Calculations with VASP, using PBEsol, are employed to determine the biaxial strain in the (11-20) plane at which the density of W4MoN5 (P-6m2) equals 14.959 g/cm³ to within 0.010 g/cm³. Calculations are, however, available only at -1.5, -1, -0.5 and 0 %, so the answer must be drawn from these settings alone.

At 0 %, the calculation yields 14.861 g/cm³.

It is known that stretching a crystal usually lowers its density. As the result obtained so far is too low, the search moves accordingly to −1 %, where the value is 15.050 g/cm³.

A linear estimate from the last two points places the target near −0.52 %, so the next run is at −0.5 %, the closest setting available. It gives 14.956 g/cm³.

As this is within the tolerance of the target, the search is complete, having required three runs in all.